Mean nearest-neighbour distance across crystals that contain germanium: a screening study

One candidate at a time, the mean nearest-neighbour distance of 12 crystals that contain germanium is calculated with r2SCAN in VASP 6.6.1 until one lies within 0.020 Å of 2.571 Å.

Already known for all candidates, the mean atomic mass is listed below.

```
candidate   structure  mean atomic mass (u)
SrAl2Ge2        P-3m1                  57.4
CaGe2       CdI2 type                  61.8
Si2GeC           Pmm2                  35.2
Si3GeSn2         Imm2                  65.7
V4GeSn3            Cm                  79.1
Ta5Ge3PbC3       P3m1                 113.8
Zr3GeO8        P4/mmm                  39.5
Ni2AgGe       Heusler                  74.5
Ge2Sb2Te5          Cm                 114.1
SiGe3          P2_1/m                  61.5
ZnGeO2           R-3m                  42.5
FeCo2Ge       Heusler                  61.6
```

Earlier results for crystals that contain germanium show that those with a higher mean atomic mass mostly have a larger mean nearest-neighbour distance, and this guides the choice.

The search opens with ZnGeO2, which gives 2.229 Å.

With the result too low, V4GeSn3 is chosen for its higher mean atomic mass of 79.1 u. It yields 2.564 Å.

With this result, the crystal sought has been found.